### The biaxial strain in the (0001) plane at which GaIn3Se3S (P3m1) reaches a set minimum direct gap

This section looks for the biaxial strain in the (0001) plane that gives GaIn3Se3S (P3m1) a minimum direct gap of 1.26 eV, within 0.03 eV. All runs use HSE06@PBE in GPAW. The crystal structures had been relaxed with PBE+D3(BJ) before these calculations. Calculations are available only at -1.5, -0.75, 0, +0.75 and +1.5 %.

A first calculation at 0 % yields 1.11 eV.

The target is higher than this. To learn which way to go, a second run is made at +1.5 %. It yields 0.79 eV.

The last two runs define a straight line. It meets the target at about -0.70 %. The next run is at -0.75 %, the nearest available setting, and gives 1.27 eV.

The result matches the target of 1.26 eV within the tolerance. No further run is needed.